The question here is which of 17 crystals of space group P2/m has a formation energy of -1.801 eV/atom, within 0.080 eV/atom. We calculate the formation energy for one candidate at a time, using PBEsol in VASP.

For every candidate we already know the mean atomic mass, as listed below.

<table>
<tr><th>candidate</th><th>mean atomic mass (u)</th></tr>
<tr><td>YIn5N6</td><td>62</td></tr>
<tr><td>ZrTa5C6</td><td>89</td></tr>
<tr><td>MnNi3F8</td><td>32</td></tr>
<tr><td>TiCrN2</td><td>32</td></tr>
<tr><td>Nb3WO8</td><td>49</td></tr>
<tr><td>LuVMo2</td><td>104</td></tr>
<tr><td>TiNbRu2O8</td><td>39</td></tr>
<tr><td>CoNiPdPt</td><td>105</td></tr>
<tr><td>YScIn2N4</td><td>52</td></tr>
<tr><td>Ti2NbMoN4</td><td>43</td></tr>
<tr><td>Ti2TaNbW4</td><td>138</td></tr>
<tr><td>Al8CoNi4Ag</td><td>44</td></tr>
<tr><td>AuBiSe4</td><td>120</td></tr>
<tr><td>Si5Ge</td><td>36</td></tr>
<tr><td>FeNi2Pt3</td><td>126</td></tr>
<tr><td>Sn6TeSe2S3</td><td>91</td></tr>
<tr><td>EuScMn4P4</td><td>54</td></tr>
</table>

Among crystals of space group P2/m, a higher mean atomic mass mostly goes with a higher formation energy, according to earlier results. This guided which candidate to try next.

Our first candidate, CoNiPdPt, gives a formation energy of 0.029 eV/atom. Too high, so we move to a lower mean atomic mass. The candidate MnNi3F8 has 32 u and gives -1.819 eV/atom. That matches the target of -1.801 eV/atom, and the search stops after two runs.